# Tuning the pressure to reach a chosen mean nearest-neighbour distance for ZrTe (Pnma)

The exercise asked at which pressure the mean nearest-neighbour distance of ZrTe (Pnma) reached 2.8570 Å, within 0.0010 Å. Calculations with PBEsol in VASP were used to answer it. Runs could be carried out only at 0, 1, 2 and 3 GPa, so the search was restricted to these settings.

We began at 1 GPa and obtained 2.8502 Å.

The result so far was too low. Since pressure usually brings the atoms closer together, the next run used 0 GPa, which gave 2.8569 Å. This fell within the tolerance, so the search was complete after two runs.